# Adjusting the shear strain between [0001] and [1-100] to obtain the required minimum direct gap in GeSnTeSe (R3m)

Using GPAW with HSE06@PBE, a series of runs is made to locate the shear strain between [0001] and [1-100] at which the minimum direct gap of GeSnTeSe (R3m) matches 0.591 eV to within 0.006 eV. The crystal structures were relaxed beforehand with PBE, a different method from the one used for the values here. Calculations can be run only at the following settings: 0, +1.12, +2.25 and +3.38 %.

A first calculation at +2.25 % returns 0.576 eV. The value is too low. With only one point there is no indication of direction, so a second run follows at +3.38 %, giving 0.550 eV. On a linear estimate from the two most recent runs, the target lies near +1.6 %. A run at +1.12 %, the nearest available setting, gives 0.605 eV. Linear interpolation between the results for +1.12 % and +2.25 % reaches the target of 0.591 eV at about +1.7 %, which is not an available setting. Neither neighbour lies within tolerance, and the nearer result is that of +1.12 %, at 0.605 eV.

A summary of the runs, in the order in which they were undertaken, is given in the following table.

```
strain (%),minimum direct gap (eV)
2.25,0.576
3.38,0.550
1.12,0.605
```